We search 8 crystals that contain palladium for one with an elastic constant C11 of 143.87 GPa. A deviation of up to 5.00 GPa is accepted. Each candidate is calculated in turn with PET-OMat-S in UPET 0.3.1.

We already have the formation energy of each candidate from earlier calculations. The values are as follows.

\begin{tabular}{lr}
\hline
candidate & formation energy (eV/atom) \\
\hline
LaCu4Pd (R3m) & -0.28 \\
In2AuPd2 (P3m1) & -0.40 \\
CuPd2Sn (P4/mmm) & -0.38 \\
KPd2As2 (P4/mmm) & -0.40 \\
CoNi2Pd2 (I4mm) & 0.03 \\
Al7Pd3 (Im-3m) & -0.55 \\
LaPd2Ge3 (P6/mmm) & -0.60 \\
Pd7W (Fm-3m) & -0.02 \\
\hline
\end{tabular}

Within crystals that contain palladium, crystals with a higher formation energy mostly show a higher elastic constant C11. This comes from earlier results. It guides which candidate we try.

The first crystal tried is KPd2As2. The result is 115.29 GPa. Since the result is too low, the next candidate has a higher formation energy. It is LaCu4Pd, whose formation energy is −0.28 eV/atom. The calculation gives 145.90 GPa. The value meets the target of 143.87 GPa. The search ends with this crystal.